Searching crystals that contain lead for a crystal with a chosen formation energy

Among 8 crystals that contain lead, the search looks for one whose formation energy comes to -2.9622 eV/atom, give or take 0.0500 eV/atom, calculating candidates one by one with PBEsol in VASP.

Earlier calculations already provide the mean nearest-neighbour distance of each candidate, listed in the table below.

| candidate | structure | mean nearest-neighbour distance (Å) |
|---|---|---|
| MnCdFePb | P4mm | 2.8129 |
| Mg4PbTe4Se | R3m | 2.7512 |
| Sc2CoPb | P4/mmm | 2.8048 |
| ZnPb4Te3S2 | C2/m | 2.7875 |
| BaHf2PbS6 | P4/mmm | 2.6577 |
| LiSnPb2 | Heusler | 3.2406 |
| Mg10InPb | P-62m | 3.1442 |
| SrZr2PbO6 | Fm-3m | 2.2406 |

Among crystals that contain lead, the mean nearest-neighbour distance and the formation energy tend to rise together in earlier results, so a larger mean nearest-neighbour distance points to a higher formation energy. This helps decide where to look. First in line is MnCdFePb, with a calculated formation energy of 0.5073 eV/atom. The value lies above the target. A smaller mean nearest-neighbour distance is needed, and SrZr2PbO6, with 2.2406 Å, gives -2.9440 eV/atom. This result is close enough to the target of -2.9622 eV/atom, which makes this crystal the one sought.